Which of 10 crystals that contain zirconium has a longitudinal speed of sound of 5.4 km/s, within 0.1 km/s? To answer this, the longitudinal speed of sound is computed with MACE-MPA-0, using MACE, for one candidate at a time.

The table below lists the mean nearest-neighbour distance of each candidate, taken from earlier calculations.

```
candidate    structure  mean nearest-neighbour distance (Å)
Zr6FeS2          P-62m                               2.7009
ZrIr3       Cu3Au type                               2.8213
ZrHf2Cr2N5         R3m                               2.1736
Zr7NiSi8            Pm                               2.5518
ZrHfTi2N4         C2/m                               2.1764
ZrTi5CrN7         I4mm                               2.0712
Zr2Hf3SnO2          C2                               2.2497
ZrHfCrN3          I4mm                               2.1227
ZrHfTiNbO8        Pmmm                               2.0507
Zr2HfN3           C2/m                               2.2625
```

Among crystals that contain zirconium, a larger mean nearest-neighbour distance has mostly gone with a lower longitudinal speed of sound in earlier results, and the search makes use of this. The search begins with ZrHf2Cr2N5, and the calculation gives 6.2 km/s. Since the result is above the target, a crystal with a larger mean nearest-neighbour distance is chosen next. This is Zr2HfN3, whose mean nearest-neighbour distance is 2.2625 Å, and its result is 6.8 km/s. Here the rule of thumb fails: Zr2HfN3 moves the result away from the target. The mean nearest-neighbour distance alone cannot predict the outcome, so the search proceeds. Since the result is above the target, a crystal with a larger mean nearest-neighbour distance is chosen next. This is Zr7NiSi8, whose mean nearest-neighbour distance is 2.5518 Å, and its result is 6.4 km/s. Because the last result is too high, the search moves to a crystal with a larger mean nearest-neighbour distance, namely ZrIr3 (2.8213 Å). The result is 5.3 km/s. Since this result is within the tolerance of the target value, the search among the candidates is complete.